This section reports on a search among 14 films that contain carbon for one with a work function of 4.392 eV, with a tolerance of 0.060 eV. Each candidate is calculated in turn with PBEsol in VASP. Earlier calculations give the following values of the mean nearest-neighbour distance for the candidates.

| candidate | crystal structure | film | mean nearest-neighbour distance (Å) |
|---|---|---|---|
| Si2GeC(11-20) | R3m | 8.8 Å | 2.0040 |
| ZrAlC2(110) | P4/mmm | 4.6 Å | 2.1535 |
| Hf4CN3(11-20) | R-3m | 6.4 Å | 2.1421 |
| Zr4CN3(010) | C2/m | 4.9 Å | 2.2160 |
| Zr3CN(0001) | R-3 | 15.8 Å | 2.2121 |
| VC(001) | rock salt | 18.5 Å | 2.0196 |
| Ta2NbC3(001) | Cmcm | 8.9 Å | 2.1262 |
| YNi2B2C(100) | I4/mmm | 3.5 Å | 1.7972 |
| TiNbC2(10-10) | R-3m | 5.4 Å | 2.0106 |
| Zr2NbCN2(010) | Imm2 | 6.8 Å | 2.1848 |
| Co2C(100) | Pnnm | 6.4 Å | 1.8547 |
| Hf2TiCN2(11-20) | P3m1 | 7.9 Å | 2.1101 |
| VInC2(11-20) | R3m | 5.1 Å | 1.9067 |
| Ti2CN(11-20) | R-3m | 7.5 Å | 2.0431 |

Earlier results for films that contain carbon show that those with a larger mean nearest-neighbour distance mostly have a smaller work function, and this guides the choice of candidates.

1. The search started from Si2GeC(11-20), for which the calculated work function is 4.723 eV.
2. Since the value exceeds the target, the next candidate was chosen with a larger mean nearest-neighbour distance. This is Ti2CN(11-20), at 2.0431 Å, and the result was 3.687 eV.
3. A straight line through the last two results places the target at a mean nearest-neighbour distance of about 2.0165 Å. Of the remaining candidates, VC(001) comes nearest, at 2.0196 Å, and it gave 4.344 eV.

The result matches the target of 4.392 eV, so this is the crystal that was looked for.